## Search of crystals of space group Fmmm that contain selenium for a wanted formation energy

The question is which of 9 crystals of space group Fmmm that contain selenium has a formation energy of −0.754 eV/atom, within 0.020 eV/atom. The formation energy is calculated with PBE in VASP, one candidate at a time. Based on earlier calculations, the candidates have the following volume per atom:

| candidate | volume per atom (Å³) |
|---|---|
| Cs2NiPd2Se4 | 30.4 |
| CsGaTeSe | 36.0 |
| CsAlTeSe | 35.7 |
| CsInTeSe | 38.7 |
| GaInTeSe | 29.4 |
| CsScTeSe | 38.8 |
| GaTlTeSe | 30.3 |
| Cs2Ni3Se4 | 28.5 |
| Cs2Pd3Se4 | 31.1 |

The choice is guided by a trend seen in earlier results for crystals of space group Fmmm that contain selenium: a larger volume per atom mostly goes with a lower formation energy.

The first candidate is GaInTeSe, and its formation energy comes out as −0.386 eV/atom. Too high. Moving to a larger volume per atom, the next candidate is CsGaTeSe at 36.0 Å³, giving −0.807 eV/atom. Drawing a straight line through the last two points, the target sits near a volume per atom of 35.2 Å³. The closest remaining candidate is CsAlTeSe at 35.7 Å³, which gives −0.946 eV/atom. Here CsAlTeSe breaks the rule of thumb, moving away from the target, so more than volume per atom matters. With the last result too low, Cs2Pd3Se4 follows (volume per atom 31.1 Å³, which is smaller), and it gives −0.757 eV/atom. Close enough: this is the crystal that was wanted.